**Looking for the strain along [001] under uniaxial stress that gives SiGeO4 (P2_1/c) the wanted uniaxial stress**

We want the uniaxial stress of SiGeO4 (P2_1/c) at −4.71 GPa, within 0.50 GPa, and need the strain along [001] under uniaxial stress that gets us there. Method: PBEsol, program: VASP 6.6.1. The available settings are limited to -1.5, -0.75, +0.75 and +1.5 %, and the answer must be sought among these.

At +1.5 % the first run comes out at 4.77 GPa. With the value too high and knowing that more stretching needs more tensile stress, we step over to −0.75 %. That run gives −2.37 GPa.

Drawing a straight line through the last two points puts the target near −1.49 %. So next is −1.5 %: −4.77 GPa. This falls within the tolerance of the target, and the search ends after three runs.